# The density of YAl3O6 (C2/m) as a function of biaxial strain in the (001) plane

For YAl3O6 (C2/m), the density depends on the biaxial strain in the (001) plane. We look for the setting that gives 4.02 g/cm³, within 0.01 g/cm³, using r2SCAN in VASP 6.6.1. The choice is restricted. Runs are possible at -3.6, -2.4, -1.2 and 0 %, and not at values in between.

The first run, at 0 %, gives 3.89 g/cm³. Here the result is too low. Since stretching a crystal usually lowers its density, we can tell where to look rather than guess. The next run uses -1.2 %, and it yields 3.95 g/cm³.

A linear estimate from the last two runs puts the target at about -2.6 %. The closest setting we can use is -2.4 %, and it gives 4.02 g/cm³. This meets the target of 4.02 g/cm³ within the tolerance. The search took three runs.